For GaAlSb2 (P-4m2), the pressure is varied until the calculated mean nearest-neighbour distance equals 2.6281 Å within 0.0040 Å. All runs use PBEsol+D3(BJ) in GPAW. Calculations are available only at the following settings: 0, 2, 4 and 6 GPa.

The starting point is 2 GPa. The result there is 2.5991 Å. With the result too low, the next setting is chosen on the side indicated by physics: pressure usually brings the atoms closer together. The run at 0 GPa returns 2.6269 Å. This is within the tolerance of the target, and the search ends.